Finding the biaxial strain in the (001) plane that gives CdCu2GeSe4 (I-42m) the wanted mean nearest-neighbour distance

At which biaxial strain in the (001) plane does the mean nearest-neighbour distance of CdCu2GeSe4 (I-42m) come to 2.459 Å, within 0.001 Å? We answer this with calculations using PET-OMat-S in UPET. Only the settings -2, -1, 0, +1 and +2 % were available for the calculations.

We start at -2 %, which gives 2.452 Å.

The value so far is too low. Since stretching a crystal usually moves its atoms apart, the next setting should lie on the side that corrects this, so we try 0 %, which gives 2.466 Å.

From the last two runs, a linear estimate gives about -1.0 %. We take the nearest available setting, -1 %, and obtain 2.459 Å.

With this result inside the tolerance, we can stop the search.